The goal is to find, among 9 crystals that contain oxygen, a crystal with a density of 6.09 g/cm³. A deviation of 0.20 g/cm³ is accepted. The density of each candidate is computed separately with CHGNet 0.3.0+D3(BJ) in the chgnet package. The following table gives the mean atomic mass of all candidates. These values were available before the search.

| candidate | mean atomic mass (u) |
|---|---|
| V2O5 (Cmcm) | 26 |
| CoAgO2 (R-3m) | 50 |
| ZrO2 (P4_2/nmc) | 41 |
| SiO2 (Fd-3m) | 20 |
| TiO2 (P6_3/mmc) | 27 |
| Ca2SnO4 (Pbam) | 38 |
| ScAl3O6 (Cm) | 22 |
| Sr2HfTiO6 (P4/mmm) | 50 |
| TiO2 (Fd-3m) | 27 |

For crystals that contain oxygen, earlier results link the mean atomic mass and the density. Where the mean atomic mass is higher, the density is mostly higher. This guides the selection.

1. The calculation for CoAgO2 comes first. It yields 7.47 g/cm³.
2. The value is above the target. The next candidate needs a lower mean atomic mass. ZrO2 has 41 u and gives 5.96 g/cm³.

The tolerance is met by this crystal. The search took two runs in total.